Among 8 crystals of space group Pm-3n that contain gold, a crystal with a formation energy of -0.041 eV/atom is sought, with a tolerance of 0.006 eV/atom. Each candidate is calculated in turn, using PET-OMat-S in UPET 0.3.1.

For each candidate, the mean nearest-neighbour distance is available from earlier calculations. The table that follows gives these values.

| candidate | mean nearest-neighbour distance (Å) |
|---|---|
| Ta3Au | 2.694 |
| Ga3Au | 2.735 |
| AuHg3 | 2.934 |
| Ti3Au | 2.629 |
| Nb3Au | 2.699 |
| In3Au | 2.993 |
| Tl3Au | 3.136 |
| V3Au | 2.508 |

Earlier results for crystals of space group Pm-3n that contain gold point to a relation between mean nearest-neighbour distance and formation energy. A larger mean nearest-neighbour distance mostly comes with a higher formation energy. The search is guided by this relation.

The first candidate, Ta3Au, gives -0.058 eV/atom.

Since the result is too low, Ga3Au is chosen next for its larger mean nearest-neighbour distance of 2.735 Å. It yields -0.039 eV/atom.

The target was -0.041 eV/atom, and this result lies within the tolerance. This crystal is therefore the one that was sought.